We searched 10 crystals of space group C2/m for a density of 9.19 g/cm³ within 0.30 g/cm³, running r2SCAN in the unnamed plane-wave code on one candidate at a time.

The known mean atomic mass of all candidates is given below.

| candidate | mean atomic mass (u) |
|---|---|
| TaIr5 | 190.3 |
| CaMgCdO3 | 37.5 |
| AlGaO3 | 28.9 |
| ZrHfTi2N4 | 52.7 |
| Zn3SnO4 | 47.4 |
| SrCa5 | 48.0 |
| LiGaCo2O4 | 32.3 |
| NaCrO2 | 26.7 |
| Hf3Ti4N7 | 58.9 |
| NaAu7O4 | 122.1 |

In earlier results for crystals of space group C2/m, the density was mostly higher when the mean atomic mass was higher. The candidates were chosen with this in mind. The search began with TaIr5, at 21.52 g/cm³. Too high: the next choice was Hf3Ti4N7, whose mean atomic mass was lower at 58.9 u. The result was 9.32 g/cm³. With this result the crystal was identified, and the search was complete.